### The formation energy across crystals of space group C2/m: a search for one value

Our goal is a formation energy of −2.3829 eV/atom, within 0.1000 eV/atom, among 14 crystals of space group C2/m. We compute the formation energy of one candidate after another with LAK in VASP 6.6.1.

Previous calculations supply the mean nearest-neighbour distance for all candidates, which the table shows.

```
candidate  mean nearest-neighbour distance (Å)
Zr2SiGeO8                               1.8795
TiNbRe2                                 2.7225
NbAs2                                   2.6380
Ti2SiGe                                 2.6294
Sr2BiSbO6                               2.1410
WPb2O5                                  1.9954
SnPb3S4                                 2.9987
Zr2HfTiO8                               2.0325
MoPb2O5                                 1.9833
TaNbRe2                                 2.7676
Mg2Bi2O7                                2.0274
Li5TaO5                                 1.9688
Sc2Ge2O7                                1.8148
SiGeSn2                                 2.5769
```

For crystals of space group C2/m, earlier results link a larger mean nearest-neighbour distance to a higher formation energy in most cases. We let this steer the search. For TiNbRe2, our first candidate, the formation energy is −0.3317 eV/atom. The value is too high. Next comes Zr2HfTiO8, whose mean nearest-neighbour distance of 2.0325 Å is smaller, and it gives −3.7106 eV/atom. That is too low, so we turn to a crystal with a larger mean nearest-neighbour distance: SiGeSn2, with 2.5769 Å. It gives 0.1494 eV/atom. A linear estimate from the last two results points to a mean nearest-neighbour distance of about 2.2198 Å. We take Sr2BiSbO6, at 2.1410 Å the closest remaining candidate, and obtain −2.3278 eV/atom. This is the crystal we are looking for, so the search stops here.